The question considered here is which share of Cd replaced by Mg gives ZnCdO2 (P3m1) a lattice parameter a of 3.3445 Å, to within 0.0050 Å. It is answered with PBEsol calculations carried out in the unnamed plane-wave code. The set of settings at which calculations were possible is limited to 0, 33.3, 66.7 and 100 %.

A first run is made at 100 %, giving 3.2650 Å.

A value that is too low at an extreme setting leaves only one direction open. Accordingly, 33.3 % was examined next, and it gave 3.3474 Å.

This value meets the target of 3.3445 Å within the tolerance, so no further runs are required.

An interpolation between the runs places the exact value of 3.3445 Å at approximately 35.6 %.